### A target formation energy among crystals that contain magnesium

Using SevenNet with SevenNet-0, formation energy is calculated candidate by candidate to find which of 13 crystals that contain magnesium reaches -1.5498 eV/atom within 0.0900 eV/atom.

Earlier calculations give the volume per atom of each candidate, as listed below.

```
candidate          volume per atom (Å³)
MgGe2PbN4 (Cm)                     14.4
Mg6SeSO4 (P-3m1)                   12.6
Mg4Si2GeSnN8 (P1)                  12.0
MgCd5Se3S3 (P3m1)                  27.6
Mg2SeS (Cm)                        25.0
MgZnCd2S4 (Pmmm)                   19.2
MgZnCd2O4 (P-4m2)                  14.6
Mg2ZrGeO6 (R3)                     11.0
MgZnSi2O6 (I222)                   14.4
Mg5Cd2O7 (C2/m)                    10.9
MgZnCdO3 (Cm)                      13.7
Mg2Ge2As3P (C2)                    24.7
MgZn2Cd2O5 (Cm)                    14.1
```

Among crystals that contain magnesium, a larger volume per atom has mostly gone with a higher formation energy in earlier results. The choice of candidates follows this trend.

For Mg2SeS, the first candidate, the calculated formation energy is -1.3245 eV/atom.

A smaller volume per atom is needed, and Mg2Ge2As3P (24.7 Å³) is calculated next, returning -0.3038 eV/atom.

Against expectation, Mg2Ge2As3P moves the result away from the target, so more than volume per atom is at work. The search proceeds. Next is MgZnCd2O4, whose volume per atom of 14.6 Å³ is smaller. Its result is -1.5263 eV/atom.

Matching the target of -1.5498 eV/atom, this crystal is the one sought, found after three runs.